Using PBE in the unnamed code, we work through 14 films with (001) faces that contain cobalt, one at a time, in search of a work function of 4.49 eV within 0.03 eV.

The table below collects the mean nearest-neighbour distance of every candidate from earlier calculations.

| candidate | crystal structure | film | mean nearest-neighbour distance (Å) |
|---|---|---|---|
| Co2Cu(001) | P2/m | 6.2 Å | 2.43 |
| CoMo2S4(001) | C2/m | 16.1 Å | 2.28 |
| Al6Co(001) | C2/m | 19.0 Å | 2.60 |
| CoIrSi2(001) | P2_1 | 4.6 Å | 2.33 |
| AlCoRu(001) | – | 8 Å, Ru at the surface | 2.49 |
| Al5GaCo(001) | – | 13 Å, Ga at the surface | 2.60 |
| CoNiSi2(001) | P2_1 | 8.9 Å | 2.31 |
| Ga3CoPt2(001) | – | 8 Å, Co at the surface | 2.46 |
| HfCo2Ni2As2(001) | – | 8 Å, Co at the surface | 2.41 |
| AlCo(001) | P2_13 | 9.2 Å | 2.39 |
| Al2Co(001) | I4/mmm | 4.1 Å | 2.52 |
| Al6Co2Cu4Pt3(001) | – | 13 Å, Co at the surface | 2.49 |
| Al5CoCu(001) | – | 13 Å, Cu at the surface | 2.49 |
| Co2PtSi6(001) | Immm | 17.3 Å | 2.33 |

Earlier results establish a rule that holds for films with (001) faces that contain cobalt: as the mean nearest-neighbour distance rises, the work function mostly falls. This rule steers the search.

The first candidate is CoNiSi2(001), and its work function comes out as 4.68 eV. The result is too high. A larger mean nearest-neighbour distance points to AlCo(001), with 2.39 Å, and the calculation gives 4.50 eV. The value lies within the tolerance, so this is the crystal in question and no further candidates need checking.